Here we search among 8 crystals that contain magnesium for a band gap of 0.63 eV. A result within 0.10 eV counts as a match. We calculate the candidates one after another with r2SCAN in VASP 6.6.1. The table below lists the formation energy of each candidate, known from earlier calculations.

| candidate | formation energy (eV/atom) |
|---|---|
| MgGe2SeS2 (I4/mmm) | -0.587 |
| MgZn3Cd4Te5Se3 (Pm) | -0.699 |
| Mg3ZnSe2S2 (P3m1) | -1.366 |
| Ca2MgWO6 (P2_1/c) | -3.042 |
| Sr2MgWO6 (P4/mbm) | -2.852 |
| Mg2Cu (Fddd) | -0.099 |
| MgZnTe2 (R-3m) | -0.568 |
| Mg2ZnCdHg2Te6 (Pmm2) | -0.589 |

Earlier results for crystals that contain magnesium show that those with a higher formation energy mostly have a smaller band gap. We can use this to guide our choice among the candidates.

The first candidate is Mg2Cu. Its band gap comes out as 0.00 eV. Too low, so next comes Mg2ZnCdHg2Te6 with a lower formation energy of -0.589 eV/atom, giving 1.06 eV. A linear estimate from the last two results suggests a formation energy of about -0.390 eV/atom. Among the crystals still left, MgZnTe2 is nearest, at -0.568 eV/atom. Its result is 0.00 eV. Too low. So the next pick has a lower formation energy. MgGe2SeS2, with -0.587 eV/atom, gives 0.67 eV. This matches the target of 0.63 eV, so this crystal is the one we were looking for. The search took four runs.